The question is which of 9 crystals that contain molybdenum has a shear modulus of 55.5 GPa, within 0.8 GPa. The shear modulus is calculated one candidate at a time with SevenNet-0 in SevenNet. Earlier calculations give the mean nearest-neighbour distance for every candidate. The following table lists them.

| candidate | structure | mean nearest-neighbour distance (Å) |
|---|---|---|
| W2MoSi3Ge3 | Cm | 2.648 |
| Hf2TiMoSi8 | P2 | 2.575 |
| La2FeMoSi2 | P-4m2 | 2.656 |
| NbW2Mo | P2/m | 2.748 |
| NbMoSi4 | P4/mmm | 2.651 |
| Co3Ru3WMo | P3m1 | 2.573 |
| ReMoO6 | P4mm | 1.822 |
| Mo4BP2C | P-3m1 | 2.260 |
| TiMoCN | R3m | 2.124 |

For crystals that contain molybdenum, earlier results link the mean nearest-neighbour distance and the shear modulus. Where the mean nearest-neighbour distance is larger, the shear modulus is mostly lower. This guides the selection. The first candidate is ReMoO6. Its shear modulus comes out as 76.5 GPa. The target is lower than this result. A candidate with a larger mean nearest-neighbour distance is therefore chosen. Mo4BP2C, at 2.260 Å, gives 60.5 GPa. The result exceeds the target. So we choose Co3Ru3WMo, whose mean nearest-neighbour distance is larger at 2.573 Å. Its result is 55.6 GPa. This crystal meets the requirement. The search ends after three runs.